# In8SbAsP6 (Cm): reaching a target formation energy by varying the share of In replaced by Ga

For In8SbAsP6 (Cm), the share of In replaced by Ga is changed until the formation energy comes to -0.27 eV/atom, within 0.01 eV/atom. Method: AM05. Program: SIESTA. Runs are available only at 0, 25, 62.5, 75 and 100 %.

The first run is at 25 %. It gives -0.21 eV/atom. This is above the target. To find the direction, a second run is made at 75 %. It gives -0.27 eV/atom. That is close enough to -0.27 eV/atom. Search done after two runs.